At what biaxial strain in the (001) plane does the maximum atomic spin moment of TiVW2O8 (Immm) reach 1.968 μB, to within 0.008 μB? We answer this with calculations using LDA+U in VASP 6.6.1. Each crystal structure was first relaxed with PBE, and the calculations were then performed on the relaxed structures. Calculations can only be run at the following settings: -2.4, -1.2, 0, +1.2 and +2.4 %.

The first run, at +2.4 %, gives 2.000 μB. At the extreme setting the value is too high. With no setting further out to try, the search has to continue on the opposite side, and 0 % is the next candidate. Its result is 1.925 μB. A straight line through the last two runs reaches the target at about +1.4 %. The nearest available setting is +1.2 %, which gives 1.963 μB. This result is close enough to the target, so no further runs are needed.